Using PBE in VASP, I searched for the biaxial strain in the (0001) plane at which LuYO3 (P3m1) has a minimum direct gap of 4.065 eV, to within 0.009 eV. The available runs cover -3, -2, -1 and 0 % and nothing in between.

At 0 % the result is 4.001 eV. My first run used a setting at one end of the available range, and the value came out too low. That left only the settings on one side. I ran -1 % next, and it gave 4.040 eV. By a linear estimate from the last two runs, the target lies near -1.6 %. I run the closest available setting, -2 %, and get 4.085 eV. No available setting hits the target of 4.065 eV within the tolerance. It lies between the results of -2 % and -1 %, which are next to each other. Of these two, -2 % comes closest, giving 4.085 eV. By a straight line between them, the target would be reached at about -1.6 %.